Which of these 10 elemental crystals has a Fermi velocity of 3.01 ×10⁵ m/s, within 0.50 ×10⁵ m/s? To find out, we calculate the Fermi velocity candidate by candidate, with rVV10 in VASP.

Before starting, it helps to recall the mean nearest-neighbour distance of the candidates, known from earlier calculations:

\begin{tabular}{lrr}
\hline
candidate & structure & mean nearest-neighbour distance (Å) \\
\hline
Na & bcc & 3.560 \\
Ag & fcc & 2.950 \\
K & bcc & 4.448 \\
Al & hcp & 2.834 \\
Ti & P6/mmm & 2.707 \\
Fe & fcc & 2.475 \\
Re & fcc & 2.794 \\
Ag & C2/m & 2.926 \\
Pd & fcc & 2.814 \\
Al & fcc & 2.850 \\
\hline
\end{tabular}

For elemental crystals, earlier results suggest a simple trend: the mean nearest-neighbour distance and the Fermi velocity tend to rise together, so a larger mean nearest-neighbour distance mostly means a higher Fermi velocity. We let this trend guide the search. For Ti, the first crystal we calculate, the Fermi velocity is 2.12 ×10⁵ m/s. The result is below the target. We therefore choose a candidate with a larger mean nearest-neighbour distance, namely Pd at 2.814 Å, and obtain 2.69 ×10⁵ m/s. Pd meets the target with 2.69 ×10⁵ m/s, against 3.01 ×10⁵ m/s, after two runs.